Among 10 crystals of space group P-6m2, we seek one whose elastic constant C12 is 54.58 GPa, within 6.00 GPa. Calculations with rev-vdW-DF2 in VASP check the candidates one at a time.

Past calculations have worked out the mean nearest-neighbour distance for each of these crystals. The table below collects them.

<table>
<tr><th>candidate</th><th>mean nearest-neighbour distance (Å)</th></tr>
<tr><td>GaBAsN</td><td>1.905</td></tr>
<tr><td>AlP</td><td>2.301</td></tr>
<tr><td>GaP</td><td>2.265</td></tr>
<tr><td>WMoTe2S2</td><td>2.583</td></tr>
<tr><td>WMo3Te6Se2</td><td>2.674</td></tr>
<tr><td>TiSiC2</td><td>1.917</td></tr>
<tr><td>WMoS4</td><td>2.413</td></tr>
<tr><td>B4PN3</td><td>1.575</td></tr>
<tr><td>GeSiC2</td><td>1.829</td></tr>
<tr><td>BP</td><td>1.853</td></tr>
</table>

Earlier results for crystals of space group P-6m2 show a pattern. Those with a larger mean nearest-neighbour distance mostly have a lower elastic constant C12. This guides the choice of the next candidate. GeSiC2 comes first. It gives 155.98 GPa. The result is above the target. We turn to a crystal with a larger mean nearest-neighbour distance: AlP, at 2.301 Å. Its result is 147.31 GPa. To bring the value down, we need a larger mean nearest-neighbour distance. WMo3Te6Se2 has 2.674 Å and gives 31.22 GPa. A straight line through the last two results puts the target at a mean nearest-neighbour distance of about 2.599 Å. Of the crystals left, WMoTe2S2 comes closest, at 2.583 Å. It gives 58.54 GPa. This crystal is the one that was sought, and the search stops.